### The Fermi velocity of NbSF2 (P4/mmm) as a function of biaxial strain in the (001) plane

Calculations with MS2, run in GPAW, were set up to find the biaxial strain in the (001) plane at which the Fermi velocity of NbSF2 (P4/mmm) reached 5.7 ×10⁵ m/s, give or take 0.1 ×10⁵ m/s. Only a fixed set of settings was available for the simulations: -4.5, -3, -1.5 and 0 %.

At 0 %, the starting point, the result was 4.9 ×10⁵ m/s. Since the first run, at one end of the settings, had landed too low, the remaining candidates all lay on one side of it. The calculation at −3 % followed and returned 5.5 ×10⁵ m/s. Fitting a straight line to the last two runs gave an estimate of about −4.0 %. The closest available setting was −4.5 %, and it yielded 5.7 ×10⁵ m/s. That settled it. The result lay within the tolerance, and three runs had been enough.

The table that follows records all the runs in the order they took place.

```
strain (%)  mean Fermi velocity (×10⁵ m/s)
0                                      4.9
−3                                     5.5
−4.5                                   5.7
```